Using VASP with TPSS, runs for Si3Ge5 (P3m1) at different values of pressure are made until the density comes within 0.006 g/cm³ of 4.211 g/cm³. We can run at 0, 0.5, 1, 1.5 and 2 GPa, with nothing in between.

A first run is made at 0 GPa and gives 4.173 g/cm³.

Current result is too low, and pressure raises the density. That points to 0.5 GPa, which comes out at 4.200 g/cm³.

The value moved toward the target without reaching it. A run further along, at 1.5 GPa, returns 4.255 g/cm³.

The target lies between the results at 0.5 GPa and 1.5 GPa, so the next run is at 1 GPa, between the two. It gives 4.228 g/cm³.

Closing this search with no hit. Best result is 4.200 g/cm³ from 0.5 GPa. The target, 4.211 g/cm³, falls between the results for the adjacent settings 0.5 GPa and 1 GPa, and a straight line between them would reach it near 0.70 GPa.